The question here is at which biaxial strain in its plane the mean nearest-neighbour distance of VBrO (single layer) reaches 2.23 Å, within 0.01 Å. I answered it with PET-OMat-S calculations in UPET. Keep in mind that we can run it at 0, +1, +2 and +4 %, and at no other setting.

The first run was at 0 %, with a result of 2.19 Å. Up to now the value is too low. It is known that stretching a crystal usually moves its atoms apart. Following that, the search moves on to +1 %, where the result is 2.20 Å. A linear estimate from the last two runs gives about +4.0 %. The next run was therefore at +4 %, the nearest available setting, with a result of 2.23 Å. That meets the target within the tolerance, so there was no need to go further. In all, the search used three runs.